We determine the pressure at which Li2CuBi (Heusler) attains a change in volume per atom of −11.94 % to within 0.60 %, using PBEsol in VASP 6.6.1. Only the settings 4, 8, 12 and 16 GPa are admissible for the calculations.

The search begins at 4 GPa, with a result of −7.10 %. The first run used a setting at one end of the available range and gave a value above the target, so only settings on one side remain. The next run, at 8 GPa, gives −12.27 %. The search is complete after two runs, since this value matches the target within the tolerance.